**Search for a target transverse speed of sound among elemental crystals**

Among 9 elemental crystals, the one with a transverse speed of sound of 2.083 km/s, within 0.070 km/s, is sought. Candidates are calculated one after another with vdW-DF-C09, using SIESTA. The table below lists the mean nearest-neighbour distance of each candidate as obtained in earlier calculations.

```
candidate  structure  mean nearest-neighbour distance (Å)
Si              Cmcm                               2.3601
Si               R-3                               2.3806
Co               fcc                               2.4534
Si              Ia-3                               2.3586
Fe               bcc                               2.4216
Ir               fcc                               2.7171
Rh               fcc                               2.6794
Pd               fcc                               2.7386
Mo               bcc                               2.7182
```

The choice was guided by a trend found in earlier results for elemental crystals: where the mean nearest-neighbour distance is larger, the transverse speed of sound is mostly lower.

Ir is calculated first and gives 3.178 km/s. This result is too high, so a crystal with a larger mean nearest-neighbour distance is taken next: Pd, with 2.7386 Å. It gives 2.093 km/s. As the result lies within the tolerance, the search ended with this crystal.